Among 12 crystals that contain aluminium, we look for one that reaches a formation energy of -2.81 eV/atom, within 0.10 eV/atom, calculating each candidate with PBE in VASP 6.6.1.

Earlier calculations give the volume per atom of each candidate, as the following table lists.

```
candidate	volume per atom (Å³)
AlGa3InSb5 (R3m)	31.4
BaZrAl2O6 (P4/mmm)	10.7
AlCuIr (Fmmm)	14.2
ScAlN2 (Pmn2_1)	12.2
YSc2AlN4 (Cm)	11.7
AlIn3N4 (P-43m)	14.5
Al4GaAs2P3 (Imm2)	21.9
Lu3AlNi8 (P6_3/mmc)	14.2
Al2NiAgRu (I4mm)	14.3
Al2GaInP2N2 (Pm)	16.6
Al7Cu3Ir2Ru2 (P4mm)	13.5
ScAlO3 (cubic perovskite)	9.7
```

Among crystals that contain aluminium, a larger volume per atom mostly goes with a higher formation energy, as earlier results show. The search uses this to choose its candidates. The search starts with AlGa3InSb5, whose formation energy comes out as -0.14 eV/atom. A smaller volume per atom should bring the value down, so we try Al2GaInP2N2 (16.6 Å³) and find -0.37 eV/atom. This is too high, so the next candidate has a smaller volume per atom: ScAlO3, with 9.7 Å³. It gives -2.86 eV/atom. So the search ends here, with the crystal it looks for.